The question here is at which shear strain between [001] and [110] the mean nearest-neighbour distance of Zr2Fe (I4/mcm) reaches 2.6643 Å, within 0.0010 Å. I answer it with calculations using PBEsol in VASP 6.6.1. The calculations can be set up at 0, +1.12, +2.25 and +3.38 %, and at no other settings.

The first run, at +2.25 %, gives 2.6554 Å. The result lies below the target, and the direction is not yet known. A run at +1.12 % gives 2.6642 Å. The result is within the tolerance, so no further runs are needed. The search took two runs in total.